In this example, the question is at which strain along [010] under uniaxial stress the transverse strain of La4Cu2AgAuSe8 (P2) reaches 1.089 %, within 0.100 %. To answer it, we run calculations with PBEsol in VASP. Keep in mind that runs can only be done at the following settings: -3, -1.5, +1.5 and +3 %.

The first calculation, at +3 %, gives −1.026 %. So far the value is too low. Since a crystal that is stretched in one direction usually shrinks across it, the next setting should lie on the side this points to, so we try −1.5 %. It gives 0.537 %.

From the last two runs, a linear estimate puts the target at roughly −3.1 %. We take −3 %, the nearest available setting, and obtain 1.094 %. That is within the tolerance of the target, so the search is finished.